Question: which of the 9 crystals of space group P4mm has a maximum zone-centre phonon frequency without LO shift of 164.9 cm⁻¹, within 10.0 cm⁻¹? The maximum zone-centre phonon frequency without LO shift is calculated with rev-vdW-DF2 in VASP, one candidate at a time.

Mean nearest-neighbour distance of the candidates, from earlier calculations:

| candidate | mean nearest-neighbour distance (Å) |
|---|---|
| LiAsO2 | 1.93 |
| ZnGeO2 | 2.02 |
| CdSnO2 | 2.22 |
| Hf2Si2SeS | 2.64 |
| MgSnS2 | 2.55 |
| MgSnO2 | 2.06 |
| ZnSn3O4 | 2.16 |
| PbZrO3 | 2.15 |
| ZnSnTe2 | 2.84 |

The choice is guided by earlier results for crystals of space group P4mm, in which those with a larger mean nearest-neighbour distance mostly have a lower maximum zone-centre phonon frequency without LO shift.

The first candidate is PbZrO3. Its maximum zone-centre phonon frequency without LO shift: 547.7 cm⁻¹.

The result exceeds the target. Next: ZnSnTe2, whose mean nearest-neighbour distance is larger (2.84 Å). Result: 162.3 cm⁻¹.

This meets the target of 164.9 cm⁻¹, so the search ends with this crystal.